### Adjustment of pressure to reach the required density of TaVS5 (I4mm)

At which pressure does the density of TaVS5 (I4mm) come to 3.166 g/cm³, within 0.008 g/cm³? Calculations with PBEsol in GPAW 26.7.0 answer this. Calculations can be carried out for 0, 1, 2 and 3 GPa only, and at no other setting.

Starting at 0 GPa, the calculation gives 2.997 g/cm³. Status: too low. Because pressure raises the density, the search moves to 2 GPa, which yields 3.107 g/cm³.

Drawing a straight line through the last two points puts the target near 3.1 GPa. The run at 3 GPa, the closest available setting, gives 3.167 g/cm³. This is within tolerance of the target, and the search ends.

For reference, the runs described above are tabulated here in chronological order.

| pressure (GPa) | density (g/cm³) |
|---|---|
| 0 | 2.997 |
| 2 | 3.107 |
| 3 | 3.167 |